This part of the data set looks for a crystal among 14 films that contain oxygen whose band gap is 2.401 eV, to within 0.200 eV. Candidates are calculated one after the other with PBEsol in GPAW 26.7.0.

Values of the mean nearest-neighbour distance for all candidates, taken from earlier calculations, appear in the following table.

| candidate | crystal structure | film | mean nearest-neighbour distance (Å) |
|---|---|---|---|
| NbWO4(100) | P-42_1m | 4.9 Å | 1.91 |
| Hf3Ta2O10(001) | – | 8 Å, Ta at the surface | 1.95 |
| GeO2(100) | P4_32_12 | 7.5 Å | 1.76 |
| AlPO4(100) | I-4 | 7.6 Å | 1.59 |
| Ti2CO(11-20) | R-3m | 4.5 Å | 2.07 |
| SiO2(0001) | P3_121 | 10.9 Å | 1.61 |
| NaGeNO(100) | Pca2_1 | 14.0 Å | 1.90 |
| AlInO3(010) | Cc | 6.1 Å | 1.79 |
| CdO(001) | rock salt | 9.4 Å | 2.34 |
| Bi2SeO2(101) | I4/mmm | 11.1 Å | 2.35 |
| TiNbO4(010) | Cmmm | 13.5 Å | 1.94 |
| Ti3Nb3Se2O10(100) | – | 10 Å, Se at the surface | 2.02 |
| CsCNO(100) | Pnma | 7.8 Å | 1.66 |
| MgZr2O5(001) | Cmcm | 10.4 Å | 1.96 |

For films that contain oxygen, earlier results show that the mean nearest-neighbour distance and the band gap mostly move in opposite directions, with a larger mean nearest-neighbour distance usually meaning a smaller band gap. This pattern guided which candidates were tried. The first candidate is Hf3Ta2O10(001), which gives 0.179 eV. To bring the value up, the search turns to SiO2(0001), which has a smaller mean nearest-neighbour distance of 1.61 Å. Its result is 3.684 eV. According to a linear estimate based on the last two results, a mean nearest-neighbour distance of about 1.73 Å should meet the target. Of the remaining candidates, GeO2(100) lies closest at 1.76 Å, and the calculation returns 2.498 eV. This crystal is the one that was looked for, and the search stopped here.